## Screening crystals of space group I-4m2 by minimum direct gap

This search goes through 8 crystals of space group I-4m2 for a minimum direct gap of 2.035 eV, within 0.080 eV. PBE0@PBE calculations in GPAW 26.7.0 treat one candidate at a time. Atomic positions and cells were first relaxed with PBE. The table lists the known mean atomic mass for each candidate.

| candidate | mean atomic mass (u) |
|---|---|
| AlGa2As3 | 65 |
| Al2GaP3 | 36 |
| AlGa2Sb3 | 89 |
| K5SrCaP3 | 42 |
| ZnCd2S3 | 64 |
| YTaSi2O8 | 38 |
| Si2Ge | 43 |
| HfSi2GeO8 | 36 |

Among crystals of space group I-4m2, a higher mean atomic mass has mostly gone with a smaller minimum direct gap in earlier results. The choice follows this trend. First: YTaSi2O8. Result: 6.249 eV. Too high. Next comes AlGa2Sb3, with a higher mean atomic mass of 89 u. Result: 1.297 eV. The result falls short of the target, so a crystal with a lower mean atomic mass follows. AlGa2As3, with 65 u, gives 1.925 eV. A linear estimate from the last two results gives a mean atomic mass of about 61 u. The closest remaining candidate is ZnCd2S3, with 64 u. It gives 2.875 eV. After four runs, no match has been found. The results and the guiding rule place the mean atomic mass of the wanted crystal between 64 u and 65 u, but no untried candidate lies in that interval. The nearest value came from AlGa2As3: 1.925 eV.